Which biaxial strain in the (111) plane gives Li2O (antifluorite) a density of 2.014 g/cm³, within 0.006 g/cm³? Runs with PET-MAD-S 1.6 in UPET are used to find it. Runs are available only at -2, -1, 0, +1 and +2 %.

At 0 %, the first run gives 2.076 g/cm³. So far the result is too high. Because stretching a crystal usually lowers its density, the search moved to +1 %. That run gave 2.042 g/cm³. A straight line through the last two results meets the target near +1.8 %. The run at +2 % gives 2.013 g/cm³. The target of 2.014 g/cm³ is reached within the tolerance. The search ends here after three runs.

Each run described above appears in the table below. The order is the order of computation.

| strain (%) | density (g/cm³) |
|---|---|
| 0 | 2.076 |
| 1 | 2.042 |
| 2 | 2.013 |